Among 9 crystals that contain selenium, we look for one with a mean nearest-neighbour distance of 3.21 Å, within 0.03 Å, calculating the mean nearest-neighbour distance with rev-vdW-DF2 in VASP 6.6.1 for one candidate at a time. The table below gives the mean atomic mass of each candidate, which is known beforehand.

| candidate | structure | mean atomic mass (u) |
|---|---|---|
| Bi2TeSe2 | R-3m | 141 |
| HfPbSeC | P3m1 | 119 |
| Cr2SeS | P4mm | 54 |
| NiSiP2Se6 | C2 | 62 |
| ZnCdSe2 | P4mm | 84 |
| TiSe2 | CdI2 type | 69 |
| NbPt2Se6 | P-3m1 | 106 |
| Pb4Te3Se | Pm-3m | 161 |
| ZrHf2Se3S3 | P3m1 | 87 |

In earlier results for crystals that contain selenium, candidates with a higher mean atomic mass mostly also had a larger mean nearest-neighbour distance, so we let the mean atomic mass steer the search.

The first candidate is Cr2SeS, with a mean nearest-neighbour distance of 2.33 Å. The value lies below the target, so we move to Bi2TeSe2, whose higher mean atomic mass of 141 u should help. It gives 2.97 Å. To bring the result up, we pick a crystal with a higher mean atomic mass, namely Pb4Te3Se (161 u), and obtain 3.22 Å. The result falls within the tolerance, so this is the crystal the search was after.